We have been working through 10 crystals that contain lithium to find one with a band gap of 5.20 eV, within 0.20 eV, by calculating the band gap of each candidate in turn with rSCAN in GPAW. As a starting point, the formation energy of each candidate, obtained in earlier calculations, is given in the table below.

```
candidate             formation energy (eV/atom)
Li2S (antifluorite)                        −1.51
NaLi7O4 (P-43m)                            −1.82
Li2GeS3 (Cmc2_1)                           −1.05
NaLiS (half-Heusler)                       −1.32
LiF (rock salt)                            −3.15
LiScF4 (R-3m)                              −3.80
LiCuSb (P6_3mc)                            −0.30
CsLiSe (P4/nmm)                            −1.35
KLiSe (P4/nmm)                             −1.39
Li7AgO4 (P-43m)                            −1.61
```

For crystals that contain lithium, previous results indicate that the band gap tends to be smaller where the formation energy is higher, and the choice of the next candidate followed this trend.

For Li2GeS3, the first candidate, the band gap turned out to be 2.79 eV. The result was too low. We therefore chose a candidate with a lower formation energy, Li7AgO4 with −1.61 eV/atom, and obtained 2.89 eV. As that fell short of the target, LiF followed, a crystal with a lower formation energy (−3.15 eV/atom), and it gave 10.06 eV. From a linear estimate based on the last two results we expected the target near a formation energy of −2.11 eV/atom, so we took NaLi7O4, the closest remaining candidate at −1.82 eV/atom, and obtained 5.18 eV. The target of 5.20 eV is therefore met by NaLi7O4, with a value of 5.18 eV, and four runs were needed to find it.